Searching films with (010) faces that contain sulfur for a chosen ionisation energy

Using PBE in VASP 6.6.1, we calculate the ionisation energy of 12 films with (010) faces that contain sulfur one at a time until one reaches 4.473 eV, within 0.050 eV. Each candidate's mean nearest-neighbour distance is known from earlier calculations. These values are shown below.

| candidate | crystal structure | film | mean nearest-neighbour distance (Å) |
|---|---|---|---|
| Si4SO7(010) | – | 9 Å, S at the surface | 1.63 |
| AlAgSeS(010) | Cc | 12.5 Å | 2.37 |
| BeCd2Se2S(010) | Imm2 | 6.1 Å | 2.36 |
| Mg3Zn3Se5S(010) | Cm | 6.2 Å | 2.44 |
| ZnCd2SeS2(010) | Imm2 | 8.3 Å | 2.45 |
| ZrTiS4(010) | P2_1/m | 5.6 Å | 2.35 |
| HfTiS4(010) | Pc | 18.6 Å | 2.41 |
| SnPb2SeS2(010) | Cm | 6.4 Å | 2.66 |
| HfPbS3(010) | Pnma | 5.7 Å | 2.47 |
| La4S5O(010) | Cm | 4.3 Å | 2.57 |
| Sb2Te2S(010) | C2/m | 6.2 Å | 2.66 |
| Zn4CdTeS4(010) | R3m | 6.0 Å | 2.36 |

Earlier results for films with (010) faces that contain sulfur show that those with a larger mean nearest-neighbour distance mostly have a lower ionisation energy. This trend guides the choice among the candidates.

1. The first candidate is AlAgSeS(010), and its ionisation energy comes out as 5.774 eV.
2. This is too high, so a crystal with a larger mean nearest-neighbour distance is chosen next: SnPb2SeS2(010), with a mean nearest-neighbour distance of 2.66 Å. It gives 4.483 eV.

That crystal meets the target within the tolerance, so the search concludes here, having taken two runs.